The task is to find the pressure that brings the minimum direct gap of NaBr (rock salt) to 4.411 eV, within 0.020 eV. Each run is a calculation with PBEsol in Quantum ESPRESSO. Runs are possible at 0, 1.5, 3 and 4.5 GPa, and at no other setting.

The first setting is 0 GPa. It gives 4.073 eV.

The value from the first run is too low. That run used the outermost setting, so nothing lies further in that direction. We therefore turn to 3 GPa, and obtain 4.411 eV. That value falls within the tolerance, and the search stops here.